# A survey of tin-doped crystals for a target substitution energy

Calculations with GPAW, using PBEsol, are performed candidate by candidate in order to find which of 15 tin-doped crystals has a substitution energy of 2.22 eV, within 0.10 eV.

Previous calculations provide the distance to the site's neighbours for all of the candidates. These values are given below.

```
candidate,crystal structure,defect,mean distance to neighbours (Å)
Si3As4,P-43m,"Sn-doped, cell of 28 atoms",2.597
ZrHg3,Cu3Au type,"Sn-doped, cell of 32 atoms",3.175
ZrCuSiAs,P4/nmm,"Sn-doped, cell of 32 atoms",2.700
Al3InP4,P-4m2,"Sn-doped, cell of 32 atoms",2.553
TiNbAl6,P4/mmm,"Sn-doped, cell of 32 atoms",2.882
Li3Ga2,R-3m,"Sn-doped, cell of 35 atoms",2.941
NaH,rock salt,"Sn-doped, cell of 32 atoms",2.496
CoGe,P2_13,"Sn-doped, cell of 32 atoms",2.700
ZrTiAs2,P-6m2,"Sn-doped, cell of 32 atoms",2.857
BAs,zinc blende,"Sn-doped, cell of 54 atoms",2.202
Al2CS,P3m1,"Sn-doped, cell of 36 atoms",2.135
Si2Ge3,R3m,"Sn-doped, cell of 30 atoms",2.553
RbVF3,cubic perovskite,"Sn-doped, cell of 40 atoms",2.241
ZnAl,WC type,"Sn-doped, cell of 36 atoms",2.896
Al2AsP,R3m,"Sn-doped, cell of 28 atoms",2.572
```

Earlier results for tin-doped crystals show that those with a larger distance to the site's neighbours mostly have a lower substitution energy, and this guides the choice of candidate.

For Sn-doped RbVF3, the first crystal calculated, the substitution energy is 1.66 eV. This is too low, so a crystal with a smaller distance to the site's neighbours is taken next: Sn-doped Al2CS, whose distance to the site's neighbours is 2.135 Å. It gives 3.28 eV. The two most recent results, taken as lying on a straight line, indicate a distance to the site's neighbours of approximately 2.204 Å. Sn-doped BAs, with 2.202 Å, is closest to this and yields 2.19 eV. This is the crystal that was looked for, and no further candidates need be examined.